The aim is to identify, among 14 crystals that contain cadmium, one with an elastic constant C13 of 30.8 GPa (within 3.0 GPa), calculating candidates one after another with SevenNet-0 in SevenNet 0.13.0.

The formation energy of each candidate, known from earlier calculations, is listed in the following table.

\begin{tabular}{lrr}
\hline
candidate & structure & formation energy (eV/atom) \\
\hline
KLaCd2O4 & P4/mmm & -1.7457 \\
CdSiCS & P3m1 & 0.0310 \\
ZnCdO2 & R3m & -1.2055 \\
MgZn4CdO6 & P3m1 & -1.5672 \\
MgCdNF & P3m1 & -0.9598 \\
CdSnF4 & R-3m & -2.1768 \\
Sc2Cd3O6 & R3m & -2.1112 \\
MgZn2CdO4 & P-42m & -1.6323 \\
Mg6CdO7 & I4/mmm & -2.4315 \\
Cd3Se2S & I-4m2 & -0.6315 \\
Zn3CdHgS5 & R3m & -0.6080 \\
ZnBe2Cd2Te5 & R3m & -0.3872 \\
MgZn5Cd2Se8 & P3m1 & -0.7474 \\
ZnCdSn2O4 & P4/mmm & -0.8837 \\
\hline
\end{tabular}

For crystals that contain cadmium, earlier results indicate that the elastic constant C13 is mostly lower where the formation energy is higher. This relation was used to choose candidates. First in line is CdSnF4, yielding 79.3 GPa. Too high. A crystal with a higher formation energy is chosen, MgCdNF (-0.9598 eV/atom), and gives 44.2 GPa. A linear estimate from the last two results places the target near a formation energy of -0.4952 eV/atom, so ZnBe2Cd2Te5, at -0.3872 eV/atom the closest among those left, is calculated next. It yields 30.7 GPa. The search thus ends with this crystal, which meets the target within the tolerance.